Finding the share of Si replaced by Bi that gives SiGe (zinc blende) a chosen lattice parameter a

Which share of Si replaced by Bi gives SiGe (zinc blende) a lattice parameter a of 5.5820 Å, within 0.0050 Å? Calculations with PET-MAD-S 1.6, carried out in UPET, settle this. The accessible settings are limited to 0, 3.7, 6.25 and 12.5 %.

A first run at 6.25 % gives 5.6028 Å. Since the value is too high and one run gives no trend, a further run follows at 0 %. It gives 5.5537 Å. A straight line through the last two runs reaches the target at about 3.6 %. The nearest available setting is 3.7 %, which gives 5.5825 Å. This lies within the tolerance of the target, and the search ends.